At what strain along [010] under uniaxial stress does ZnHgS2 (Cm) have a band gap of 1.36 eV, within 0.01 eV? Calculations with HSE06@PBE in GPAW answer this. The crystal structures had been relaxed with r2SCAN before these calculations. The data cover the settings -3, -1.5, 0, +1.5 and +3 % and no others.

Starting at -1.5 % yields 1.41 eV. The result exceeds the target. To find the direction, a second run follows at 0 % and yields 1.45 eV. Drawing a straight line through the two latest results puts the target near -3.4 %. At -3 %, the nearest setting, the result is 1.36 eV. That result meets the target of 1.36 eV within the tolerance, so no further runs are needed.